We looked for the pressure that brings the volume per atom of Cr2FeRuN (P4/mmm) to 10.792 Å³, with a tolerance of 0.009 Å³, using PBE in SIESTA 5.4.2. Our choice was restricted to the settings we could actually run, which were 0, 1.5, 3 and 4.5 GPa.

At 3 GPa, the result is 10.676 Å³. Since pressure lowers the volume per atom and our value was too low, it made sense to try 1.5 GPa next. That run gave 10.735 Å³. A straight line through the last two runs reaches the target at about 0.1 GPa. The nearest setting we can use is 0 GPa, and it gives 10.796 Å³. We stopped here, since this result is within the tolerance. In total the search took three runs.